The aim is to find which of 12 crystals that contain indium has a formation energy of -0.3616 eV/atom, within 0.0200 eV/atom. The formation energy is calculated for one candidate at a time with PBE in the unnamed code. The table below lists the mean nearest-neighbour distance of every candidate, taken from earlier calculations.

```json
[
  {"candidate": "Na8InAg3Pb4", "structure": "P-6m2", "mean nearest-neighbour distance (Å)": 3.141},
  {"candidate": "AlIn3P4", "structure": "P-43m", "mean nearest-neighbour distance (Å)": 2.470},
  {"candidate": "AlGaIn2AsP3", "structure": "Pmm2", "mean nearest-neighbour distance (Å)": 2.459},
  {"candidate": "ScInO3", "structure": "R-3c", "mean nearest-neighbour distance (Å)": 2.072},
  {"candidate": "AlGa2In3Te4S4", "structure": "Pm", "mean nearest-neighbour distance (Å)": 2.594},
  {"candidate": "In6Sb2AsP3", "structure": "P31m", "mean nearest-neighbour distance (Å)": 2.645},
  {"candidate": "Al2GaIn3As3P3", "structure": "P31m", "mean nearest-neighbour distance (Å)": 2.501},
  {"candidate": "In4Co5NiAgPd", "structure": "Pmm2", "mean nearest-neighbour distance (Å)": 2.566},
  {"candidate": "Sc3InB", "structure": "Pm-3m", "mean nearest-neighbour distance (Å)": 2.538},
  {"candidate": "In4CdAs4Te", "structure": "R3m", "mean nearest-neighbour distance (Å)": 2.692},
  {"candidate": "InCu2Sb", "structure": "P-6m2", "mean nearest-neighbour distance (Å)": 2.627},
  {"candidate": "InAg6Sn", "structure": "Pmm2", "mean nearest-neighbour distance (Å)": 2.940}
]
```

The next candidate was chosen using a trend from earlier results for crystals that contain indium: a larger mean nearest-neighbour distance mostly goes with a higher formation energy.

We start with In4CdAs4Te, which gives a formation energy of -0.2614 eV/atom.

This is too high, so a crystal with a smaller mean nearest-neighbour distance is next: In6Sb2AsP3, whose mean nearest-neighbour distance is 2.645 Å. It gives -0.1533 eV/atom.

Against the rule of thumb, In6Sb2AsP3 gives a result further from the target. The mean nearest-neighbour distance alone therefore does not decide the outcome, and the search goes on. Since the value is too high, the next candidate is In4Co5NiAgPd, with a smaller mean nearest-neighbour distance of 2.566 Å. Its result is 0.1777 eV/atom.

Contrary to the rule of thumb, the result for In4Co5NiAgPd is further from the target. This means the mean nearest-neighbour distance is not all that counts, and another candidate is needed. Since the value is too high, the next candidate is AlGaIn2AsP3, with a smaller mean nearest-neighbour distance of 2.459 Å. Its result is -0.3446 eV/atom.

The result matches the target of -0.3616 eV/atom within the tolerance, so this crystal is the one sought.